Which of 11 crystals that contain antimony has a minimum optical phonon frequency of 25 cm⁻¹, within 1 cm⁻¹? The minimum optical phonon frequency is calculated with PET-OMAD-S in UPET, one candidate at a time. Each candidate's volume per atom, as found in earlier calculations, appears in the table below.

\begin{tabular}{lrr}
\hline
candidate & structure & volume per atom (Å³) \\
\hline
Ti4Sb2AsP & P2/m & 18.28 \\
CsSb2 & cubic Laves & 32.82 \\
AuGe2SbTe5 & P3m1 & 26.49 \\
AlGa7Sb8 & P3m1 & 28.58 \\
NaTlSb2Se4 & C2/m & 26.48 \\
Ga3InSbP3 & Pmm2 & 23.23 \\
AgSbSeS & R3m & 21.47 \\
GaIn2Sb2P & P3m1 & 29.37 \\
Ga3Sb2P & Imm2 & 25.32 \\
Ga6BiSb5 & P-4m2 & 29.00 \\
Al4BiSbP2 & Pmm2 & 24.94 \\
\hline
\end{tabular}

Earlier results for crystals that contain antimony show that those with a larger volume per atom mostly have a lower minimum optical phonon frequency. This guides the choice among the candidates. First comes Ti4Sb2AsP. Its minimum optical phonon frequency is 62 cm⁻¹. The result is too high. A crystal with a larger volume per atom follows, AlGa7Sb8 at 28.58 Å³, and gives 22 cm⁻¹. Too low, so the search moves to a smaller volume per atom. The choice is AuGe2SbTe5, with 26.49 Å³, which gives 25 cm⁻¹. The result lies within the tolerance, so this crystal is the one sought. The search took three runs.